To find a crystal among 12 films that contain aluminium with an ionisation energy of 5.66 eV (within 0.05 eV), I calculated candidates one at a time using r2SCAN+D3(BJ) in VASP 6.6.1. The crystal structures had been relaxed with PBE before these calculations. From earlier calculations, the band gap of each candidate is already known:

```
candidate         crystal structure    film  band gap (eV)
AlCuS2(110)                   I-42d   3.8 Å          2.980
Al4SbAsP2(11-20)                R3m  10.1 Å          0.681
Al3AsP2(100)                  I-4m2   9.9 Å          1.212
AlAs(10-10)                wurtzite   7.0 Å          1.914
AlIn2AsP2(11-20)               P3m1   8.3 Å          1.703
Al2Ga3P5(11-20)                 R3m   7.8 Å          1.607
AlInSbP(11-20)                 P3m1   6.4 Å          0.516
AlGa4Sb5(11-20)                 R3m   6.6 Å          0.286
AlGaInAs3(11-20)               P3m1   8.3 Å          1.481
Al2TeC(11-20)                   R3m  11.0 Å          0.878
Al2O3(0001)                    R-3c  17.5 Å          5.582
AlBSbAs(11-20)                  R3m   3.9 Å          1.541
```

Earlier results for films that contain aluminium show that those with a larger band gap mostly have a higher ionisation energy, which helps guide the choice.

1. For AlGaInAs3(11-20), the first candidate, the calculation gives 5.35 eV.
2. To bring the value up, AlAs(10-10) is next, as its band gap is larger (1.914 eV). The result is 5.66 eV.

Close enough: this is the crystal that was wanted.